Choosing among films with (11-20) faces to match a set electron affinity

Using optB86b-vdW in VASP 6.6.1, we look through 12 films with (11-20) faces one by one for an electron affinity of 3.83 eV, within 0.04 eV. Structures were not relaxed in these runs but taken from a prior relaxation with PBE.

The band gap of each candidate is already known from earlier calculations and is listed below.

```
candidate              crystal structure                     film  band gap (eV)
LaTiTaO6(11-20)                     P312                   10.5 Å           2.82
LiGaTe2(11-20)                         –  11 Å, Te at the surface           0.62
Si2GeC(11-20)                       P3m1                    7.1 Å           0.36
MgAlInO4(11-20)                      R3m                    8.3 Å           1.74
Ga2SbAs(11-20)                      P3m1                    8.4 Å           1.03
GaIn2As3(11-20)                        –  11 Å, As at the surface           0.58
La2SO2(11-20)                      P-3m1                   10.2 Å           2.26
InN(11-20)                      wurtzite                    9.0 Å           0.35
Al2InN3(11-20)                      P3m1                    9.8 Å           1.10
Ga5In10Sb4As11(11-20)                  –  11 Å, Sb at the surface           0.53
ZnGeAsP(11-20)                       R3m                    8.0 Å           0.25
CdSnTe2(11-20)                      R-3m                    4.4 Å           0.81
```

For films with (11-20) faces, previous results suggest that the electron affinity is usually smaller when the band gap is larger. This steers the search.

The first candidate is InN(11-20), and its electron affinity comes out as 5.19 eV.

Since the value is too high, a crystal with a larger band gap comes next. That is MgAlInO4(11-20), at 1.74 eV, and it yields 4.16 eV.

The linear estimate from the last two results is a band gap of about 2.19 eV. The closest remaining candidate is La2SO2(11-20), at 2.26 eV, which gives 2.07 eV.

Across three runs, nothing turned up. The results and the search rule together point to a band gap somewhere between 1.74 eV and 2.26 eV, and no remaining candidate has a value there. Of those calculated, MgAlInO4(11-20) came closest, with 4.16 eV.